The task was to set the biaxial strain in the (110) plane so that LuS (rock salt) had a mean nearest-neighbour distance of 2.5778 Å, within 0.0040 Å. Calculations with PBEsol in SIESTA answered it. Runs were possible only at -3, -2, -1 and 0 %.

The search began at 0 %, which gave 2.6567 Å.

We had a value that was too high. The physics was clear: stretching a crystal usually moves its atoms apart. So -2 % came next. Its result was 2.6036 Å.

A linear estimate put the target at about -3.0 %. The next run used -3 %, the nearest setting. Result: 2.5770 Å.

That met the tolerance. The search was over after three runs.